# Selection from crystals of space group R3m by volume per atom

One candidate at a time, the volume per atom of 15 crystals of space group R3m is calculated with LDA in CP2K 2026.2 until one comes to 18.011 Å³, within 0.600 Å³.

The following table gives the known mean atomic mass of every candidate.

```
candidate,mean atomic mass (u)
ZrSiC2,35.83
Si2GeSn2,73.24
Zn5Te2S3,67.83
Ge4TeSe3,81.88
BiSb,165.37
InBP2,46.89
Cd2SnPb2S5,91.82
Al2Ga3As5,63.77
Al2Ga3N5,33.32
ScZnInO4,41.31
MnHgS2,79.91
MnCdTeSe,93.48
Cu3AsSeS3,55.09
Sc4Sb3AsTe4Se8,88.11
SiGe2C2,39.47
```

Earlier results for crystals of space group R3m show that those with a higher mean atomic mass mostly have a larger volume per atom. This guides the choice.

1. For ScZnInO4, the first candidate, the volume per atom comes out as 12.270 Å³.
2. The result falls short of the target. Next is a crystal with a higher mean atomic mass, Si2GeSn2 (73.24 u), which gives 25.089 Å³.
3. A linear estimate from the last two results gives a mean atomic mass of about 55.61 u. The closest remaining candidate is Cu3AsSeS3 (55.09 u), which yields 18.281 Å³.

The target value 18.011 Å³ is met by this crystal, and the search stops.